Adjusting thickness of a film with (100) faces to reach a target density of states near the Fermi level in Ta3Ga2 (P4/mbm)

Using optB88-vdW in SIESTA, runs on Ta3Ga2 (P4/mbm) are made at several values of thickness of a film with (100) faces until the density of states near the Fermi level comes to 0.578 states/eV per atom, within 0.020 states/eV per atom. Prior to these calculations, all structures had been relaxed using PBEsol. Only the settings 3.4, 6.8, 10.2 and 13.7 Å were available for the calculations.

At 3.4 Å, the result was 1.010 states/eV per atom. Because the first run was made at the extreme setting and its result was too high, the search can proceed in one direction only. The run at 6.8 Å followed and gave 0.758 states/eV per atom. The result moved towards the target without reaching it. A run further on, at 13.7 Å, gave 0.590 states/eV per atom. This result falls within the accepted tolerance around the target of 0.578 states/eV per atom. No further setting was tested.